Using CP2K 2026.2 with PBE, we vary the biaxial strain in the (11-20) plane for InSb (wurtzite) until its volume per atom comes to 37.5 Å³, within 0.1 Å³. Calculations can be done at 0, +1.2, +2.4 and +3.6 % only, which sets the resolution of the answer.

At 0 %, the first result is 36.9 Å³. The current result is too low, and stretching a crystal usually gives it more volume. The search accordingly continues with +1.2 % and obtains 37.5 Å³. With this, the target is met and the search is complete.